**Screening crystals of three elements for a target minimum direct gap**

This section searches 11 crystals of three elements for a minimum direct gap of 3.4 eV, with a tolerance of 0.1 eV. The minimum direct gap is calculated for each candidate in turn, with r2SCAN+rVV10 in VASP. The calculations start from structures that had already been relaxed with PBEsol. Already available for all candidates is the mean atomic mass, listed here:

| candidate | structure | mean atomic mass (u) |
|---|---|---|
| HfTiO4 | I-4m2 | 48.39 |
| ZrSi3O8 | C2 | 25.29 |
| K3NbO8 | I-42m | 28.18 |
| Rb2Ni3S4 | Fmmm | 52.81 |
| MgTiO3 | R-3 | 24.03 |
| GeSn3O8 | C2/m | 46.40 |
| NbGaO4 | I-4m2 | 37.77 |
| Ga3In2As5 | R3m | 81.34 |
| Ca3PCl3 | Pm-3m | 36.79 |
| InTlI2 | P4/mmm | 143.25 |
| LiTaO3 | R3c | 47.18 |

Among crystals of three elements, a higher mean atomic mass has mostly gone with a smaller minimum direct gap in earlier results, and the search uses this as a guide.

The first candidate is ZrSi3O8, with a minimum direct gap of 5.7 eV. Since the value is too high, the search turns to a higher mean atomic mass, choosing Ga3In2As5 (81.34 u). It gives 0.2 eV. On a straight line through the two latest results, the target corresponds to a mean atomic mass near 48.73 u. Next is HfTiO4, the closest of those left at 48.39 u. It gives 2.9 eV. A straight line through the last two results puts the target at a mean atomic mass of about 42.29 u. Among the crystals left, GeSn3O8 comes nearest, at 46.40 u, and gives 1.6 eV. This step, to GeSn3O8, went against the rule of thumb and away from the target. The mean atomic mass is therefore not everything, and the search continues. Since the value is too low, the search turns to a lower mean atomic mass, choosing K3NbO8 (28.18 u). It gives 3.4 eV. With this result the target is met, and the search among the crystals is complete.